# Selection of a crystal from crystals that contain cadmium by its bulk modulus

Among 14 crystals that contain cadmium, one with a bulk modulus of 95.2 GPa is sought. The tolerance is 2.0 GPa. Calculations use PET-OMat-S in UPET 0.3.1 and cover one candidate per run.

Known values of the volume per atom from earlier calculations are listed for all candidates.

\begin{tabular}{lr}
\hline
candidate & volume per atom (Å³) \\
\hline
Mg2ZnCdSe4 (Pm) & 26.808 \\
CdCu4O5 (Cm) & 12.339 \\
Be3CdSe2S2 (R3m) & 18.437 \\
Al3CdNi12 (P4/mmm) & 11.662 \\
Zn2CdTe3 (P6\_3mc) & 31.756 \\
Cd4P6ICl (C2) & 24.117 \\
CdHgTeSe (P3m1) & 33.413 \\
CdAg2Au (P3m1) & 18.686 \\
Mg3Cd3Te5Se (Cm) & 34.041 \\
ZnCd7Te4S4 (R3m) & 30.233 \\
LiLaCdSb2 (Pmmm) & 26.594 \\
Cd5Hg3SeS7 (R3m) & 26.898 \\
MgZnCd4Te6 (Cm) & 34.817 \\
CdHg2S3 (Imm2) & 26.689 \\
\hline
\end{tabular}

Among crystals that contain cadmium, a larger volume per atom mostly goes with a lower bulk modulus. Earlier results show this. The search uses it as a guide.

Run 1: LiLaCdSb2. Result: 39.7 GPa. Too low. The next pick is CdCu4O5, whose volume per atom is smaller, at 12.339 Å³. It gives 95.3 GPa. The condition is fulfilled by this crystal. No further candidates are examined.